Calculations with PBEsol in the unnamed plane-wave code are used to find the share of In replaced by Al at which In4As3P (Pm) has a lattice parameter b of 3.974 Å. A deviation of up to 0.010 Å is accepted. A run can be set up at 0, 25, 50, 75 and 100 %, but not at any other setting.

A first run at 50 % gives 4.096 Å. That is too high. One run does not show which way to go, so a second run is made at 75 %. It gives 4.033 Å. A straight line through the last two points crosses the target at about 98 %. Of the available settings, 100 % is nearest. It gives 3.969 Å. This is within the tolerance. The search is complete.